The question here is at which pressure the band gap of SiGeO4 (C2/m) reaches 5.26 eV, within 0.02 eV. I answered it with HSE06@PBE calculations in GPAW. The geometry of each crystal comes from a prior relaxation with PBEsol. I could run the calculations only at the following settings: 0, 1.5, 3 and 6 GPa.

The starting point was 1.5 GPa, where the value came out as 5.03 eV. The value was too low. Since one run alone does not indicate the direction, a second run followed at 3 GPa, giving 5.11 eV. A straight line through the last two runs reaches the target at about 5.8 GPa. The nearest available setting is 6 GPa, and it gave 5.27 eV. Since this value lies within the tolerance, no further runs were needed, and the search took three runs in total.